Calculations with SCAN in VASP 6.6.1 are used to search 10 crystals that contain lead for one whose effective electron mass comes to 1.376 mₑ, allowing a deviation of 0.040 mₑ, with one candidate calculated at a time. The geometries were not relaxed anew here, but taken from an earlier relaxation with PBEsol.

For each of the candidates, the band gap is known from previous calculations, as summarised in the table that follows.

| candidate | structure | band gap (eV) |
|---|---|---|
| Zr2HfTiPb4O12 | Amm2 | 2.6 |
| ZrSn2Pb3O9 | Amm2 | 3.1 |
| Pb4Se3S | Imma | 0.4 |
| Si2PbN4 | Cc | 1.2 |
| Sr2ZrPbO6 | Pmm2 | 1.3 |
| Ba2GePbF12 | C2/m | 3.9 |
| Ti2SnPb3O9 | Pmm2 | 2.5 |
| ScNbPb2O6 | Fm-3m | 2.9 |
| HfTiPb2O6 | R3m | 3.0 |
| HfTiSnPbO6 | F-43m | 2.5 |

Among crystals that contain lead, a larger band gap has mostly gone together with a larger effective electron mass in earlier results, which provides a guide for the search.

1. The search begins with Sr2ZrPbO6, whose effective electron mass comes out as 0.296 mₑ.
2. The result lies below the target, so the next candidate should have a larger band gap. This is Ba2GePbF12, whose band gap is 3.9 eV, and it yields 1.348 mₑ.

It follows that this is the crystal being looked for, found after two runs.